Which of 8 films that contain vanadium has a density of states near the Fermi level of 0.825 states/eV per atom, within 0.020 states/eV per atom? The density of states near the Fermi level is calculated with PBEsol in the unnamed plane-wave code, one candidate at a time. For each candidate, the mean nearest-neighbour distance is already known from earlier calculations and is given below.

| candidate | crystal structure | film | mean nearest-neighbour distance (Å) |
|---|---|---|---|
| VMnNiPd(110) | – | 8 Å, V at the surface | 2.4690 |
| TaVB4(10-11) | – | 8 Å, Ta at the surface | 1.8768 |
| TaVO4(010) | Cmmm | 13.3 Å | 1.9461 |
| V2C(11-20) | CdI2 type | 7.1 Å | 1.9612 |
| Hf2V2CN3(010) | C2/m | 6.1 Å | 2.0213 |
| Ta4V2C3(10-10) | – | 8 Å, V at the surface | 2.0936 |
| HfVN2(11-20) | P-6m2 | 7.3 Å | 2.0244 |
| VMoC(100) | I-4m2 | 6.2 Å | 2.0082 |

Earlier results for films that contain vanadium show that those with a larger mean nearest-neighbour distance mostly have a higher density of states near the Fermi level. This guides the choice of the next candidate.

For the first candidate, TaVB4(10-11), the calculated density of states near the Fermi level is 0.296 states/eV per atom.

This is below the target, and VMnNiPd(110) is chosen next for its larger mean nearest-neighbour distance of 2.4690 Å. It yields 1.222 states/eV per atom.

This is too high, so a crystal with a smaller mean nearest-neighbour distance is next: Ta4V2C3(10-10), whose mean nearest-neighbour distance is 2.0936 Å. It gives 0.731 states/eV per atom.

For reference, the mean nearest-neighbour distance sought lies in the interval from 2.0936 Å to 2.4690 Å, as follows from the results so far and the rule used to choose candidates. The untried candidates all lie outside this interval. The search therefore closes without a match, and the closest computed value is 0.731 states/eV per atom, for Ta4V2C3(10-10).